**Finding a chosen band gap among crystals that contain indium**

The target is a band gap of 2.1 eV, within 0.1 eV. There are 10 crystals that contain indium to choose from. Candidates are calculated one by one, using revPBE in Quantum ESPRESSO 7.5. No calculation is needed for the mean atomic mass. It is known for every candidate, as listed.

| candidate | mean atomic mass (u) |
|---|---|
| In3SbAsP (P3m1) | 95 |
| InN (wurtzite) | 64 |
| InP (wurtzite) | 73 |
| In2Tl (P6/mmm) | 145 |
| InBi (P4/nmm) | 162 |
| InP (zinc blende) | 73 |
| AlInO3 (R32) | 38 |
| LiInS2 (I-42d) | 46 |
| LuGa2InO6 (Cm) | 53 |
| LiInTe2 (I-42d) | 94 |

The choice is guided by earlier results. In crystals that contain indium, the mean atomic mass and the band gap mostly move in opposite directions. A higher mean atomic mass points to a smaller band gap.

The search begins with In2Tl. The band gap is 0.0 eV. The value falls short. So the search moves to a lower mean atomic mass. Next is InN, with 64 u. It yields 0.0 eV. This lies below the target. A lower mean atomic mass should help. AlInO3 is taken next, with a mean atomic mass of 38 u. The result is 2.4 eV. Use a straight line through the two latest results. It suggests a mean atomic mass of about 41 u. The nearest candidate left is LiInS2, at 46 u. It gives 2.2 eV. The search ends here. This crystal is the one sought.